We look for the biaxial strain in the (100) plane at which AlNi2As (Pmc2_1) has a density of 6.543 g/cm³, within 0.008 g/cm³, and run PW91 calculations in SIESTA 5.4.2 to find it. The data set contains runs at 0, +1, +2 and +3 % only.

At 0 %, the first calculation yields 6.653 g/cm³. The current value is too high, and stretching a crystal usually lowers its density. The search therefore continues with +1 %, where it finds 6.595 g/cm³. The last two runs, joined by a straight line, point to about +1.9 %. The closest available setting, +2 %, gives 6.547 g/cm³. The result is close enough to the target, and no further run is needed.